This section describes a search among 11 single layers for one whose ionisation energy equals 8.4 eV, within 0.1 eV. Each candidate is calculated individually with LAK in VASP.

For all candidates, the band gap has already been calculated. The values are collected below.

| candidate | band gap (eV) |
|---|---|
| BiI3 | 2.9 |
| ZnCl2 | 5.5 |
| Sc2Pb2S5 | 1.3 |
| CoBr2 | 1.8 |
| LiIO4 | 3.4 |
| PtSeS | 1.8 |
| BiCl3 | 3.9 |
| WSe2 | 1.6 |
| BN | 5.1 |
| SrBiSe2F | 1.2 |
| SnSe2 | 1.4 |

In earlier results for single layers, those with a larger band gap have mostly shown a higher ionisation energy. The search makes use of this relation when selecting candidates. SrBiSe2F is taken as the first candidate. The calculated ionisation energy is 5.5 eV. Since the result falls short of the target, the next candidate should have a larger band gap. BN, at 5.1 eV, is selected and yields 6.0 eV. This is too low, so a crystal with a larger band gap is chosen next: ZnCl2, with a band gap of 5.5 eV. It gives 8.4 eV. This crystal is therefore the one sought, and the search ends after three runs.